The question is which pressure brings the density of BiFeO3 (R3c) to 8.095 g/cm³, within 0.030 g/cm³. Calculations with MACE-MPA-0 in MACE answer it. The set of possible settings is limited to 0, 2, 4 and 8 GPa.

Run one is at 0 GPa. It gives 7.911 g/cm³.

So far the result is too low. Since pressure raises the density, the next setting is 2 GPa. It gave 8.078 g/cm³. This meets the target of 8.095 g/cm³ within the tolerance. The search stops after two runs.